Using PBE in VASP 6.6.1, we searched for the pressure that brings the volume per atom of AlGaPN (R3m) to 15.583 Å³, with a tolerance of 0.060 Å³. Only the settings 0, 2.5, 5 and 10 GPa were available for runs, and no values between them have been computed.

Our starting point was 0 GPa, where the calculation gave 15.946 Å³.

The value obtained so far was too high, and since pressure lowers the volume per atom, the search moved to 2.5 GPa, which gave 15.570 Å³.

The result matches the target of 15.583 Å³ within the tolerance, and with two runs made the search was finished.